The minimum direct gap of crystals of three elements: selecting a candidate with a desired value

The search covers 10 crystals of three elements, of which one with a minimum direct gap of 2.3 eV, to within 0.1 eV, is required. Each candidate is calculated individually with HSE06 in VASP. The crystal structures had been relaxed beforehand with r2SCAN.

For each candidate, the mean atomic mass is already available and is listed below.

| candidate | mean atomic mass (u) |
|---|---|
| La2AsN (P4/nmm) | 91.7 |
| ScTaO4 (P2/c) | 48.3 |
| Ga5As4P (Imm2) | 67.9 |
| HfTi3O8 (C222) | 37.5 |
| Sr2In2O5 (Ima2) | 53.9 |
| Ga4As3P (R3m) | 66.8 |
| ZnGeAs2 (I-42d) | 72.0 |
| ZrTiS4 (P-4m2) | 44.6 |
| AlIn7As8 (Pmm2) | 89.4 |
| Al3GaSb4 (P-43m) | 79.7 |

Among crystals of three elements, a higher mean atomic mass has in earlier results mostly gone together with a smaller minimum direct gap. The search draws on this tendency.

The first candidate is AlIn7As8, for which the minimum direct gap comes out as 0.7 eV.

Since the value falls short of the target, the next candidate should have a lower mean atomic mass. The choice falls on ZnGeAs2 (72.0 u), which gives 1.0 eV.

To raise the result, the search moves to a lower mean atomic mass, selecting Sr2In2O5 (53.9 u). The value obtained is 2.3 eV.

With this value, the crystal meets the target of 2.3 eV and the search is complete after three runs.